At what biaxial strain in the (0001) plane does the density of AlAg (WC type) come to 6.72 g/cm³, give or take 0.01 g/cm³? This search answers the question with PET-MAD-S 1.6 calculations run in UPET. Runs are available at 0, +0.8, +1.6 and +2.4 % and at no other settings.

Starting at 0 %, we get a result of 6.77 g/cm³. The value obtained so far is too high. Since stretching a crystal usually lowers its density, the next run uses +0.8 %, which gives 6.71 g/cm³. With this result inside the tolerance, we stop after two runs.